Here is the question. At which pressure does the mean nearest-neighbour distance of ZrTi (CsCl type) reach 2.8715 Å, within 0.0060 Å? We answer it with PET-OMat-S calculations in UPET. The catch is that runs exist for 0, 5, 10 and 15 GPa and for nothing in between.

Start with 0 GPa. The value comes out at 2.9617 Å.

The value came out too high. What we know is that pressure usually brings the atoms closer together. So 10 GPa is the sensible next step. It gives 2.8680 Å.

This is close enough to 2.8715 Å. We are done, after two runs.